For Zn3Pt3Sb2 (Pmm2), the pressure is sought at which the density equals 12.80 g/cm³ within a tolerance of 0.04 g/cm³. The calculations are done with PBEsol in VASP 6.6.1. Calculations can be carried out only at the following settings: 0, 2, 4 and 8 GPa.

Starting at 4 GPa, the calculation gives 12.97 g/cm³. With the value too high, the choice of the next setting follows from physics: pressure raises the density. The run at 0 GPa gives 12.56 g/cm³.

Drawing a straight line through the last two points puts the target near 2.3 GPa. The next run is therefore made at 2 GPa, the nearest available setting, and gives 12.78 g/cm³. This lies within the tolerance of the target value, and no further runs are needed.

The runs described above are listed in the table below, in the order in which they were carried out.

```json
[
  {"pressure (GPa)": 4, "density (g/cm³)": 12.97},
  {"pressure (GPa)": 0, "density (g/cm³)": 12.56},
  {"pressure (GPa)": 2, "density (g/cm³)": 12.78}
]
```